**Crystals of three elements: search for a crystal with the required band gap**

This record covers a search among 10 crystals of three elements for a band gap of 3.09 eV within 0.20 eV. The band gap of each candidate was calculated individually, using r2SCAN in GPAW. All calculations used structures previously relaxed at the PBEsol level.

The mean atomic mass of each candidate was already known and is listed below.

```
candidate           mean atomic mass (u)
YAlN2 (P3m1)                        36.0
Mn2CrSi (Heusler)                   47.5
Li8ZrO6 (R-3)                       16.2
Zn5Te2Se3 (Imm2)                    81.9
Si4Ge3C (P-43m)                     42.8
RbYO2 (R-3m)                        51.6
Zn2SeS (Pmc2_1)                     60.4
KAuO2 (P2_1/c)                      67.0
HgCdTe2 (P3m1)                     142.1
Li2MnF6 (P4_2/mnm)                  20.3
```

Earlier results for crystals of three elements showed that those with a higher mean atomic mass mostly had a smaller band gap. This trend was used to choose the next candidate.

1. The initial candidate, RbYO2, yielded a band gap of 4.16 eV.
2. The value was above the target. Zn5Te2Se3 followed, with a higher mean atomic mass of 81.9 u, and yielded 1.41 eV.
3. The last two results, joined by a straight line, indicated a mean atomic mass of roughly 63.4 u. The next candidate was Zn2SeS (60.4 u), giving 2.33 eV.

Result: no crystal found. The rule used for the search, together with the results obtained, indicated a mean atomic mass between 51.6 u and 60.4 u. None of the candidates not yet tried lay within those limits. The closest was Zn2SeS, at 2.33 eV. In total, three runs were made.